This part of the report searches for the biaxial strain in the (100) plane that gives RbAlPBr (Cc) a mean nearest-neighbour distance of 2.6589 Å, within 0.0007 Å, based on calculations with PBEsol in GPAW. Only the settings 0, +0.5, +1 and +1.5 % were available for the runs.

A first run was made at 0 % and gave 2.6496 Å. It is known that stretching a crystal usually moves its atoms apart. As the current value was too low, this pointed towards +1 %, and that run returned 2.6568 Å.

Drawing a straight line through the last two results, the target would be reached at about +1.29 %. The closest setting available is +1.5 %, and it gives 2.6605 Å. Neither +1 % nor +1.5 % meets the tolerance, although the target of 2.6589 Å lies between their results and the two settings are neighbours. The closest result is 2.6605 Å, from +1.5 %. Drawing a straight line between both results gives about +1.28 % for the target.